**Picking a crystal with a set effective electron mass from crystals that contain magnesium**

The question is which of 15 crystals that contain magnesium has an effective electron mass of 0.431 mₑ, within 0.010 mₑ. The effective electron mass is calculated with PBEsol in the unnamed code, one candidate at a time.

The table below lists the band gap of each candidate, as known from earlier calculations.

| candidate | band gap (eV) |
|---|---|
| Mg2Cd2SiSnO8 (Imm2) | 1.32 |
| MgBe4CdTe6 (P3) | 2.02 |
| MgZn3TeS3 (P3m1) | 0.32 |
| Mg4HfSiO8 (F-43m) | 4.26 |
| Mg3CdSiSnO8 (R3m) | 1.86 |
| MgZnCd2Te2Se2 (P1) | 1.04 |
| Mg2GeO4 (I-42d) | 3.26 |
| MgHfF6 (R-3) | 7.58 |
| Mg3As2 (Pn-3m) | 0.60 |
| MgPb2S3 (P-3m1) | 0.32 |
| Mg2Zn3SeS4 (I-4m2) | 2.30 |
| MgAl4As4Se (R3m) | 1.30 |
| Ca3Mg3N4 (C2) | 0.75 |
| CaMgC4 (Cmmm) | 1.69 |
| Mg2ZrO4 (I-42d) | 3.62 |

For crystals that contain magnesium, earlier results suggest that a larger band gap usually comes with a larger effective electron mass, so the choice follows that trend.

The first candidate is Mg2Cd2SiSnO8, and its effective electron mass comes out as 0.258 mₑ. The value falls short, so the choice falls on Mg2ZrO4, which has a larger band gap of 3.62 eV. It gives 0.440 mₑ. With that, the search is over, since this crystal meets the target within tolerance.